This search targets a volume per atom of 8.473 Å³ (within 0.020 Å³) for Li2PtH6 (Fm-3m), varying the biaxial strain in the (001) plane. All runs use optB88-vdW in CP2K 2026.2. Runs can be performed at 0, +1.2, +2.4 and +3.6 %, but not at any intermediate setting.

Starting at 0 %, we obtain 8.329 Å³. So far the value is too low. We know that stretching a crystal usually gives it more volume, so the search continues with +1.2 % and obtains 8.473 Å³. This matches the target of 8.473 Å³ within the tolerance, so the search ends.